### A wanted minimum direct gap among crystals of space group Amm2

The question is which of 8 crystals of space group Amm2 comes within 0.06 eV of a minimum direct gap of 0.94 eV. Calculations with rVV10 in the unnamed plane-wave code check one candidate at a time. Each candidate already has a calculated formation energy. The values are these:

```
candidate	formation energy (eV/atom)
Sr2HfTiO6	-3.44
AlBP2	0.08
AlB2N3	-1.00
AlB2P3	0.05
AlB2Sb3	0.76
ScGaBN3	-0.58
AlB2PN2	-0.51
AlB2As3	0.38
```

In crystals of space group Amm2, a higher formation energy usually comes with a smaller minimum direct gap, according to earlier results. The search relies on this.

The first calculation treats Sr2HfTiO6 and yields 3.04 eV. Since the value is too high, we choose AlB2PN2, whose formation energy is higher at -0.51 eV/atom. Its result is 1.05 eV. The value is too high. Next comes AlB2P3, with a higher formation energy of 0.05 eV/atom, and it gives 0.99 eV. The candidate AlB2P3 meets the target with 0.99 eV, after three runs.